Finding the share of Si replaced by Ge that gives Pd2Si (P-62m) the wanted formation energy

The question is at which share of Si replaced by Ge the formation energy of Pd2Si (P-62m) comes to -0.74 eV/atom, within 0.01 eV/atom. It is settled by AM05 calculations run in VASP. We can run at 0, 33.3, 66.7 and 100 %, nothing in between.

Starting at 100 %: -0.60 eV/atom. First run at an end of the range: too high. Remaining settings all lie on one side, and 33.3 % is next, with -0.74 eV/atom. Target reached within the tolerance after two runs, so no further runs are needed.